Selecting among crystals that contain lead by volume per atom

Which of 8 crystals that contain lead has a volume per atom of 23.522 Å³, within 0.700 Å³? To answer this, the volume per atom is calculated for one candidate at a time with PBE+D3(BJ) in VASP.

For every candidate, the mean atomic mass is known in advance:

| candidate | mean atomic mass (u) |
|---|---|
| SnPbAs2 (R3m) | 118.94 |
| Ba2SnPbH8 (P4mm) | 50.72 |
| MgPbSeS (P3m1) | 85.63 |
| GePbP2 (P3m1) | 85.44 |
| SrPbPI (Pmm2) | 113.17 |
| SnPbO2 (P4mm) | 89.48 |
| CdPbSe2 (P-6m2) | 119.39 |
| SnPbSbP (R3m) | 119.66 |

For crystals that contain lead, previous results indicate that the mean atomic mass and the volume per atom tend to rise together, a higher mean atomic mass mostly accompanying a larger volume per atom. The next candidate is chosen with this in mind. The first candidate is SnPbSbP, with a volume per atom of 35.876 Å³. Too high, so the search moves to a lower mean atomic mass. GePbP2, at 85.44 u, yields 26.844 Å³. The result is above the target, which points to a crystal with a lower mean atomic mass. Ba2SnPbH8, whose mean atomic mass is 50.72 u, gives 15.630 Å³. The search was closed after three runs without a match. On the results so far and the rule guiding the search, the crystal sought should have a mean atomic mass between 50.72 u and 85.44 u, yet none of the untried candidates falls within that interval. The closest value found was that of GePbP2, at 26.844 Å³.